At which strain along [1-100] under uniaxial stress does the minimum direct gap of WMo3SeS7 (P3m1) come to 1.287 eV, within 0.009 eV? I answered this with calculations using PBE+D3(BJ) in GPAW. Only -4.5, -3, -1.5 and 0 % can be used as settings.

I started at 0 %, which gives 1.210 eV. The value from the first run, taken at an end of the range, was too low. The settings left to try all lie on the same side of it. Of these, −3 % is next, with a result of 1.369 eV.

A linear estimate from the last two points gives about −1.5 %, so I chose the nearest available setting, −1.5 %. This yields 1.286 eV. This is within the tolerance of the target, so I stopped the search here.

All runs discussed above are listed in the table that follows, from first to last.

| strain (%) | minimum direct gap (eV) |
|---|---|
| 0 | 1.210 |
| −3 | 1.369 |
| −1.5 | 1.286 |